### Picking one of the crystals that contain indium by its band gap

Using LDA in SIESTA, we calculate the band gap of 9 crystals that contain indium, one at a time, until we find one at 1.8 eV within 0.1 eV. The structures used here come from an earlier relaxation with r2SCAN. The mean atomic mass of the candidates is already available and is listed here.

```
candidate	structure	mean atomic mass (u)
KLi2InF6	Fm-3m	28.2
In3WMo2O12	C2/m	50.7
YSc2In2N5	C2/m	47.8
Hf2AlInO6	P4/mmm	59.5
ZnIn2GeO6	P-6m2	46.4
Al2InBN4	Cm	29.5
InP	zinc blende	72.9
InAu3Sb2	I4/mmm	158.2
In4Ni	I4/mmm	103.6
```

For crystals that contain indium, earlier results point to an opposite trend: a higher mean atomic mass mostly means a smaller band gap. That trend guides our choice. We begin with ZnIn2GeO6, which gives 0.0 eV. The value lies below the target, so we turn to KLi2InF6, whose mean atomic mass of 28.2 u is lower. It comes out at 4.3 eV. The value lies above the target, so we turn to Al2InBN4, whose mean atomic mass of 29.5 u is higher. It comes out at 2.3 eV. After three runs, we have to stop here. The results and the search rule point to a mean atomic mass somewhere from 29.5 u to 46.4 u, and no candidate we have not yet tried lies in that window. The nearest we came was Al2InBN4's value of 2.3 eV.